**Finding a crystal with a target elastic constant C13 among crystals of space group I4/mmm**

Here the search runs over crystals, not settings: 14 crystals of space group I4/mmm, each calculated in turn with SevenNet-0 in SevenNet 0.13.0, until one has an elastic constant C13 of 116.95 GPa within 6.00 GPa. We start from the formation energy values of the candidates, which come from earlier calculations:

```
candidate   formation energy (eV/atom)
Sr4Bi2O                         −1.488
Sr4As2O                         −1.626
ThOs2Ge2                        −0.467
Sr4Sb2O                         −1.587
Ni5Au3                           0.135
CrBe12                          −0.076
Hf2TaC3                         −0.912
Mg5SeS4                         −1.368
FeNi2                           −0.002
Fe4CoNi3                        −0.053
ZrAl8Co4                        −0.569
Ba3Zr2O7                        −3.166
CsRb3H2Br2                      −0.963
Co2IrSi6                        −0.471
```

We can use a trend from earlier results: in crystals of space group I4/mmm, a higher formation energy usually comes with a higher elastic constant C13.

We start with Sr4As2O. Its elastic constant C13 comes out as 25.17 GPa.

Since the value is too low, the next candidate has a higher formation energy: CrBe12 with −0.076 eV/atom, giving 114.21 GPa.

That matches 116.95 GPa closely enough, and we have found our crystal.